**Selection from crystals that contain selenium by band gap**

Among 11 crystals that contain selenium, a crystal with a band gap of 0.79 eV, within 0.10 eV, is sought. Each candidate is calculated in turn with LDA using ABINIT 10.8.3. The table below gives the known mean atomic mass of each candidate.

```
candidate           mean atomic mass (u)
ZrSeS (P3m1)                        67.4
ZrHf2TiSe8 (P-42m)                  94.0
Ag2Se (Pn-3m)                       98.2
Li4TeSeO6 (P1)                      27.5
ZrSe2 (P4_2/nmc)                    83.1
AgSe (zinc blende)                  93.4
MgCdSe2 (P3m1)                      73.7
MgBeSe2 (P3m1)                      47.8
Li2SeO3 (Cc)                        23.5
K2SeO (P6_3mc)                      43.3
Ge3TeSeS (P3m1)                     76.1
```

Earlier results for crystals that contain selenium show that a higher mean atomic mass mostly comes with a smaller band gap. This trend guides the choice of candidates.

Candidate 1 is ZrSeS, and the result is 0.26 eV. The result is too low. The next candidate, K2SeO, has a lower mean atomic mass (43.3 u) and gives 0.76 eV. This crystal therefore meets the criterion, and the search stops after two runs.